## Shear strain between [100] and [001] needed for MgCoNi2C (P4/mmm) to reach a target mean nearest-neighbour distance

Calculations with LDA in GPAW were run to find the shear strain between [100] and [001] that brought the mean nearest-neighbour distance of MgCoNi2C (P4/mmm) to 1.9982 Å within 0.0006 Å. Runs were possible only at 0, +1.5, +3 and +4.5 %.

A first calculation at 0 % returned 2.0063 Å. Since the first run was already at the limit of the range and gave too high a value, the remaining settings all lay in one direction. +1.5 % was selected next. Result: 2.0024 Å. A linear estimate from the last two results put the target at about +3.1 %. The run was made at +3 %, the closest setting, and gave 1.9986 Å. The tolerance was met, and the search ended here.